For Zn2SeS (P6_3mc), the thickness of a film with (10-10) faces was sought at which the band gap equalled 1.491 eV to within 0.010 eV. The band gap was calculated with PBEsol using Quantum ESPRESSO 7.5. Only the settings 6.7, 10.1, 13.4 and 16.8 Å were accessible to the calculations.

The initial setting was 10.1 Å, for which 1.595 eV was obtained. The result exceeded the target. With only one run, the direction of change was not yet known, so a further run was made at 16.8 Å, which gave 1.496 eV. This met the target of 1.491 eV within the tolerance, and no further runs were made.